Out of 13 crystals of space group Imm2, the search looks for one with an effective electron mass of 0.32 mₑ ± 0.02 mₑ. Each candidate is calculated in turn with PBEsol in VASP 6.6.1.

The band gap of each candidate is known from earlier calculations and is listed below.

| candidate | band gap (eV) |
|---|---|
| YScAl3N5 | 0.942 |
| CsRb5O6 | 1.786 |
| MgSc2PbO6 | 0.544 |
| BeCd4Te3Se2 | 0.656 |
| Ga5As4P | 0.664 |
| MgPb2TeSe2 | 0.614 |
| ZrHfPb2O6 | 2.592 |
| Mg3Te2Se | 2.050 |
| ZnCd3SeS3 | 0.967 |
| Al2GaIn2As5 | 0.512 |
| HfSi2GeO8 | 2.767 |
| Zn5TeSe3S | 1.019 |
| NaLi3Cu4O4 | 1.425 |

For crystals of space group Imm2, earlier results indicate that band gap and effective electron mass mostly rise together. Candidates with a larger band gap are therefore expected to have a larger effective electron mass.

The first calculation, for HfSi2GeO8, yields 0.38 mₑ.

As the result exceeds the target, the next candidate should have a smaller band gap. ZrHfPb2O6, with 2.592 eV, yields 0.33 mₑ.

This crystal is the one that was sought, and the search ends here.